A screen of crystals that contain lithium for a desired formation energy

This section seeks, among 10 crystals that contain lithium, a crystal whose formation energy equals −2.0129 eV/atom to within 0.0800 eV/atom, with each candidate calculated in turn using PBEsol as implemented in Quantum ESPRESSO. Previous calculations supply the volume per atom of all candidates considered here, which are listed in the following table.

```
candidate              volume per atom (Å³)
Li2ZrN2 (P-3m1)                       9.966
LiCuO (I4/mmm)                       11.092
Li2VSbO6 (R-3)                        9.774
Li4Mg (C2/m)                         20.211
Li7TiO6 (R3)                          8.847
Li6ZnCd (R-3m)                       16.733
LiAg5Ge2 (Pm)                        16.175
Na7LiO4 (P-43m)                      13.475
LiAgSe (half-Heusler)                19.261
Li2TaNbO6 (I4mm)                     12.287
```

The choice of candidates is guided by earlier results for crystals that contain lithium, in which the formation energy is mostly higher where the volume per atom is larger.

For the first candidate, LiCuO, the result is −1.2098 eV/atom. Because the value exceeds the target, Li2VSbO6 is tried next, since its volume per atom of 9.774 Å³ is smaller. It returns −1.9749 eV/atom. This crystal thus meets the target of −2.0129 eV/atom, which concludes the search.